Question: which of the 12 crystals of space group P-6 reaches a formation energy of -1.1990 eV/atom, within 0.0500 eV/atom? It is answered by calculating one candidate at a time with PBEsol in the unnamed plane-wave code.

Known volumes per atom of the candidates, from earlier calculations, are listed below.

| candidate | volume per atom (Å³) |
|---|---|
| Ca3Ag3Bi2P | 23.2 |
| Zr3Si3P8 | 18.7 |
| Hf3Co3SiGe2 | 14.5 |
| Zr3Si3Sb8 | 23.4 |
| TaNbP2 | 17.6 |
| TaNbVN3 | 10.5 |
| Ta2NbN3 | 11.2 |
| Ni6Si2Ge | 11.0 |
| Ca3Ag3Sb2P | 22.2 |
| V3Ga3P8 | 19.6 |
| Hf3Si3N8 | 13.4 |
| Zr3Co3SiGe2 | 14.8 |

Earlier results for crystals of space group P-6 show that those with a larger volume per atom mostly have a higher formation energy. This guides the choice of the next candidate.

1. The first candidate is Zr3Si3Sb8, with a formation energy of 0.0163 eV/atom.
2. That is too high, so a crystal with a smaller volume per atom comes next: TaNbVN3, with a volume per atom of 10.5 Å³. It gives -1.2388 eV/atom.

This is the crystal that was looked for, so the search ends here.